Question: at which strain along [001] under uniaxial stress does the transverse strain of Cs2PtCl6 (Fm-3m) reach −0.414 %, within 0.040 %? Answered by calculations with PBE in the unnamed plane-wave code. Only the following settings are open for runs: -1.5, -0.75, +0.75 and +1.5 %.

Starting at +0.75 %, the result is −0.205 %.

The value is too high. A crystal that is stretched in one direction usually shrinks across it, so the search moves to +1.5 %, which gives −0.425 %.

That meets the target −0.414 % within tolerance. Search stopped after two runs.

Interpolation between runs puts exactly −0.414 % at about +1.462 %.